This section identifies which of 11 crystals of space group Fm-3m has a minimum direct gap of 5.703 eV, within 0.200 eV. The minimum direct gap is calculated for one candidate at a time with SCAN in GPAW. Values of volume per atom for the candidates, obtained in earlier calculations, are collected in the table below.

```
candidate	volume per atom (Å³)
K3Bi	38.8
Na3TlF6	15.7
K2SiF6	14.3
Cs2LiBiBr6	34.7
Na3InF6	14.7
Na3Sb	25.8
Cs3Bi	50.7
Cs2AgSbCl6	30.4
Li3Sb	17.5
Li3Bi	18.9
Rb3Bi	45.1
```

In earlier work on crystals of space group Fm-3m, crystals with a larger volume per atom were mostly found to have a smaller minimum direct gap. The search uses this tendency to select candidates.

The initial calculation, for Li3Sb, yields 2.741 eV. As the result falls short of the target, the next candidate has a smaller volume per atom. This is K2SiF6, at 14.3 Å³, which gives 8.533 eV. The last two results, taken on a straight line, point to a volume per atom of about 15.9 Å³. The closest remaining crystal, Na3TlF6 with 15.7 Å³, gives 4.141 eV. This is too low, so a crystal with a smaller volume per atom is taken next: Na3InF6, whose volume per atom is 14.7 Å³. It gives 5.666 eV. The calculation for Na3InF6 gives 5.666 eV, which meets the target of 5.703 eV. The search required four runs.